The question here is which isotropic strain gives CuI (zinc blende) a pressure of 3.4 GPa, within 0.4 GPa. It is answered by a series of PBEsol calculations in the unnamed code. Calculations are available only at the settings -3, -2.5, -2, -1.5, -1, -0.5, +0.5, +1, +1.5, +2, +2.5 and +3 %.

Starting at −1.5 %, the calculation produces 2.5 GPa.

The value so far is too low. Since compressing the lattice raises the pressure, the next run used −3 %, which gave 5.7 GPa.

The last two results, joined by a straight line, point to about −1.92 %. Since the nearest available setting is −2 %, the next run is made there. It gives 3.5 GPa.

The result falls within the tolerance, which ends the search after three runs.